This section looks for the strain along [110] under uniaxial stress that gives ZnS (zinc blende) a band gap of 2.57 eV, within 0.01 eV. All runs use r2SCAN in VASP 6.6.1. Calculations are available only at 0, +1, +2 and +3 %.

A first calculation at +1 % yields 2.67 eV. The result is too high. A single run cannot show the direction. The next run is at +2 %, and it gives 2.63 eV. A straight line through the last two runs reaches the target at about +3.5 %. The nearest available setting is +3 %. It gives 2.58 eV. The result matches the target of 2.57 eV within the tolerance. No further run is needed.